At which pressure does the lattice parameter b of YScGaN3 (Imm2) reach 4.634 Å, within 0.006 Å? SevenNet-l3i5 calculations in SevenNet 0.13.0 answer this. No setting other than 0, 5, 10 and 15 GPa can be run.

The first run, at 0 GPa, gives 4.717 Å. The current result is too high. Because pressure usually shortens the lattice parameters, the step goes to 10 GPa. It gives 4.637 Å. That meets the target 4.634 Å within the tolerance. Search complete after two runs.